The search covers 13 crystals that contain silver. Target: a transverse speed of sound of 1.8 km/s, within 0.1 km/s. Each candidate is calculated in turn, with MACE-MPA-0 in MACE 0.3.16. Known values of the volume per atom, from earlier calculations, are as follows:

```
candidate          volume per atom (Å³)
Li4ZnGaAg2 (R3m)                  15.71
AgHg4Pd4 (I4/mmm)                 18.40
Ni2AgAu (P2/m)                    14.60
In3AgAu (C2)                      23.65
CuAgAsS3 (Cc)                     20.94
TaCo2Ag (P4/mmm)                  13.66
LiAl4Ag3O8 (C2)                   13.02
YAg (CsCl type)                   24.38
Ag12Sn3Sb (Pmm2)                  19.62
Cu3Ag3Sn2 (Pmm2)                  17.06
AgAsS2 (R-3m)                     19.34
TiAl2Ag (P4/mmm)                  15.92
Al2AgAu (Pm)                      17.44
```

Among crystals that contain silver, a larger volume per atom mostly goes with a lower transverse speed of sound. Earlier results show this. The choice of candidate follows it.

The search starts with AgAsS2. The result is 2.0 km/s. That is too high. The next candidate has a larger volume per atom: CuAgAsS3, at 20.94 Å³. It gives 1.8 km/s. This is the crystal that was looked for. The search took two runs.